We search among 10 crystals that contain aluminium for one with a formation energy of -0.70 eV/atom. A difference of 0.08 eV/atom is allowed. Each candidate is calculated in turn with PBEsol in GPAW.

The table shows the volume per atom for each candidate. These values come from earlier calculations.

```
candidate              volume per atom (Å³)
Sc3AlN4 (Pm-3m)                        10.6
YScAl2O6 (Imm2)                         9.8
AlGaBiAs (I2_12_12_1)                  27.0
Hf2AlB2 (Cmmm)                         13.0
ZnAlCd (P4mm)                          18.1
VAlSe2O2 (Cmmm)                        14.4
AlInTe3 (R-3)                          29.0
TaAl10Fe (P312)                        15.1
AlCd (CsCl type)                       19.7
Al3CuPt (P3m1)                         15.4
```

Earlier results hold a useful hint for crystals that contain aluminium. Those with a larger volume per atom tend to have a higher formation energy. So the volume per atom guides the search. Our first choice is YScAl2O6. The calculated formation energy is -3.32 eV/atom. This is too low. So we pick a crystal with a larger volume per atom: AlGaBiAs, with 27.0 Å³. It gives -0.13 eV/atom. This lies above the target. So we move to a smaller volume per atom. AlCd has 19.7 Å³ and gives 0.23 eV/atom. This goes against our guide. The result for AlCd is further from the target. Clearly the volume per atom does not decide everything. The search goes on. To bring the value down, the search moves to a smaller volume per atom and takes TaAl10Fe (15.1 Å³), which gives -0.15 eV/atom. This is too high. So we pick a crystal with a smaller volume per atom: Hf2AlB2, with 13.0 Å³. It gives -0.74 eV/atom. This is the crystal we want. It took five runs to find it.